In this exercise, we search 15 crystals of space group P3m1 for one with a minimum direct gap of 5.1 eV, to within 0.1 eV. Each candidate is calculated separately with AM05 in VASP.

From earlier calculations we already know the volume per atom of every candidate. Here they are:

```
candidate  volume per atom (Å³)
YAlInN3                  11.720
AlBN2                     8.202
MgZnO2                   11.916
GaAlAs2                  22.889
CsLiSO                   25.577
ScAlBN3                  10.125
YAl4BN6                  10.776
MgZn3O4                  11.925
AlAgS2                   17.923
Zn3Se2S                  21.491
ScAlN2                   12.275
AlGaBN3                   9.238
Zn3CdO4                  12.928
LiAgF2                   12.823
Ge3TeSeS                 22.505
```

Among crystals of space group P3m1, earlier results show the minimum direct gap mostly falling as the volume per atom rises: a larger volume per atom usually means a smaller minimum direct gap. This guides the search.

1. For LiAgF2, our first candidate, the calculation gives 1.9 eV.
2. We need a higher result, which points to a smaller volume per atom. AlBN2, with 8.202 Å³, gives 5.1 eV.

This lies within the tolerance of the target, so we have found our crystal.